Target mean nearest-neighbour distance among crystals that contain lanthanum

Target: a mean nearest-neighbour distance of 3.2037 Å ± 0.0400 Å, sought among 12 crystals that contain lanthanum. Each candidate is a separate r2SCAN calculation in VASP 6.6.1. The mean atomic mass of each candidate is already known and is listed below.

<table>
<tr><th>candidate</th><th>structure</th><th>mean atomic mass (u)</th></tr>
<tr><td>LaLuY2O6</td><td>Cm</td><td>59</td></tr>
<tr><td>NaLaSn2O6</td><td>Fm-3m</td><td>50</td></tr>
<tr><td>LaRh2Ge2</td><td>I4/mmm</td><td>98</td></tr>
<tr><td>LaTiAlPbO6</td><td>F-43m</td><td>52</td></tr>
<tr><td>LaVO3</td><td>R-3c</td><td>48</td></tr>
<tr><td>Cs2NaLaBr4Cl2</td><td>I4/mmm</td><td>82</td></tr>
<tr><td>LiLaTi2O6</td><td>I-42m</td><td>34</td></tr>
<tr><td>LaAl2</td><td>cubic Laves</td><td>64</td></tr>
<tr><td>LaCrSe3</td><td>R-3c</td><td>86</td></tr>
<tr><td>La2ScInO6</td><td>R3</td><td>53</td></tr>
<tr><td>LaH3</td><td>Fm-3m</td><td>35</td></tr>
<tr><td>LaYSb2</td><td>P4/mmm</td><td>118</td></tr>
</table>

Among crystals that contain lanthanum, a higher mean atomic mass has mostly gone with a larger mean nearest-neighbour distance in earlier results. The search used this as a guide.

NaLaSn2O6 is calculated first and gives 2.1829 Å.

To bring the value up, a candidate with a higher mean atomic mass is needed. LaYSb2, whose mean atomic mass is 118 u, gives 3.1947 Å.

This crystal is therefore the one sought, and the search ends here.